**Finding the biaxial strain in its plane that gives MnCdCl4 (single layer) a chosen electron affinity**

For MnCdCl4 (single layer), the question is which biaxial strain in its plane gives an electron affinity of 4.58 eV, with a tolerance of 0.01 eV. The runs use PW91 in SIESTA. Calculations are available only at 0, +1.2, +2.4 and +3.6 %.

The search begins at 0 %, which gives 4.46 eV. The search began at the end of the range of settings, where the result came out too low. This leaves settings on one side only. With +1.2 % the calculation gives 4.50 eV. On a straight line through the last two runs, the target falls at roughly +3.6 %. The next run is therefore at +3.6 %, which gives 4.58 eV. The target is reached within the tolerance, and the search finishes here.

For reference, the runs are summarized below in the order in which they were performed.

| strain (%) | electron affinity (eV) |
|---|---|
| 0 | 4.46 |
| 1.2 | 4.50 |
| 3.6 | 4.58 |